Among 9 sheets that contain chlorine, the search looks for an electron affinity of 4.06 eV, within 0.05 eV. Each candidate is calculated in turn with PBEsol+D3(BJ) in GPAW. Before these calculations, each structure was relaxed with PBE+D3(BJ).

The band gap of each candidate, known from earlier calculations:

```
candidate,form,band gap (eV)
CaCdCl4,2 layers,3.85
BiClO,3 layers,2.52
MgZnCl4,3 layers,4.25
LiBiCl4,3 layers,2.73
Cd2HgCl6,2 layers,2.74
ZnCd2Cl6,single layer,3.94
MgCdCl4,2 layers,3.95
Mg2BrCl3,single layer,5.78
LiBiBr2Cl2,5 layers,2.50
```

The choice is guided by earlier results for sheets that contain chlorine: where the band gap is larger, the electron affinity is mostly smaller. The first candidate is LiBiCl4. Its electron affinity comes out at 4.69 eV. Above the target. A larger band gap is tried with CaCdCl4 (3.85 eV), which gives 4.15 eV. A linear estimate gives a band gap of about 4.04 eV. The closest remaining candidate is MgCdCl4, at 3.95 eV, with 3.93 eV. To bring the value up, ZnCd2Cl6 follows, whose band gap of 3.94 eV is smaller. Result: 3.96 eV. No match found. The expected band gap runs from 3.85 eV to 3.94 eV, based on the results so far and the search rule. No untried candidate lies in this interval. The nearest result was that of CaCdCl4, at 4.15 eV.